## Search for the biaxial strain in the (001) plane at which Si5Ge4SnC2 (Pm) reaches a target mean nearest-neighbour distance

Which biaxial strain in the (001) plane gives Si5Ge4SnC2 (Pm) a mean nearest-neighbour distance of 2.1552 Å, within 0.0007 Å? This is determined with PBEsol in GPAW 26.7.0. No settings other than -1.5, -1, -0.5 and 0 % are available for runs.

At 0 % the result is 2.1593 Å. So far the result is too high, and because stretching a crystal usually moves its atoms apart, the search moves to -1 %: 2.1502 Å.

By a straight line through the last two runs, the target lies near -0.45 %. At -0.5 %, the nearest available setting, the result is 2.1547 Å. This meets the target within the tolerance. The search ends after three runs.

The table below gives every run in order of execution.

```
strain (%)	mean nearest-neighbour distance (Å)
0	2.1593
-1	2.1502
-0.5	2.1547
```